We search 11 crystals of space group P2_1 for a band gap of 2.33 eV within 0.20 eV, running PBE in VASP 6.6.1 on one candidate after another. A prior PBEsol relaxation fixes the structures used here. We have the mean atomic mass for all candidates in advance, as listed here.

| candidate | mean atomic mass (u) |
|---|---|
| AlInBN3 | 32.44 |
| SiGeN2O | 28.95 |
| NbMnSn2 | 96.32 |
| FeMoSi2 | 51.99 |
| CoIrSi2 | 76.83 |
| Co2SiGe | 54.65 |
| LiGaS2 | 35.20 |
| YNbO4 | 40.97 |
| ScNbO4 | 33.64 |
| CoNiSi2 | 43.45 |
| HfSiO4 | 45.10 |

The choice draws on earlier results for crystals of space group P2_1: where the mean atomic mass is higher, the band gap is mostly smaller.

1. We start with CoNiSi2, which gives 0.00 eV.
2. The value undershoots, so we select AlInBN3, whose mean atomic mass of 32.44 u is lower. This gives 2.41 eV.

The result lies within the tolerance, so this is the crystal we look for, found after two runs.